Runs with rVV10 in the unnamed plane-wave code search for the biaxial strain in the (001) plane that brings the mean nearest-neighbour distance of NiPS3 (C2/m) to 2.1384 Å, within 0.0009 Å. Runs are possible only at -0.75, 0, +0.75 and +1.5 %.

Run one: +1.5 %, giving 2.1568 Å. The value so far is too high. Since stretching a crystal usually moves its atoms apart, the next setting is +0.75 %. It gives 2.1507 Å. By a linear estimate, the target lies near -0.76 %. The next run uses the nearest setting, -0.75 %, and returns 2.1383 Å. Here the search ends, since the result is within the tolerance.